At which biaxial strain in the (111) plane does the basal-plane lattice thermal conductivity at 300 K of BaS (rock salt) reach 8.0 W/(m K), within 0.1 W/(m K)? Calculations with PBEsol in Quantum ESPRESSO answer this. Only a discrete set of settings can be examined here, namely -1.5, -0.75, +0.75 and +1.5 %.

At +1.5 %, the starting point, the result is 6.6 W/(m K). The first run used a setting at one end of the available range, and its value came out too low. Only the settings on one side of it therefore remain, and the next is −0.75 %, which gives 7.8 W/(m K). We moved the right way, though not far enough, and so continue to −1.5 %, which yields 8.0 W/(m K). The result meets the target of 8.0 W/(m K) within the tolerance, which ends the search after three runs.